Search among single layers that contain sulfur for a given electron affinity

Which of 9 single layers that contain sulfur has an electron affinity of 4.01 eV, within 0.04 eV? The electron affinity is calculated with rev-vdW-DF2 in CP2K 2026.2, one candidate at a time. For reference, the band gap of each candidate, known from previous calculations, is tabulated here.

| candidate | band gap (eV) |
|---|---|
| BiSbS3 | 0.85 |
| BiSBr | 1.60 |
| ZrHfS4 | 1.11 |
| ZrHf3SeS7 | 0.97 |
| W2MoSe2S4 | 1.70 |
| ZrHf3Se6S2 | 0.55 |
| GeSnS4 | 1.12 |
| V3ReS8 | 0.22 |
| ZrHf3Se5S3 | 0.54 |

For single layers that contain sulfur, a larger band gap has mostly been found together with a smaller electron affinity in earlier results. The next candidate was selected on this basis.

The first candidate is V3ReS8. Its electron affinity comes out as 5.98 eV. The value exceeds the target. A larger band gap is chosen, that of W2MoSe2S4 (1.70 eV), giving 4.00 eV. The crystal sought is therefore this one. No further candidates were examined.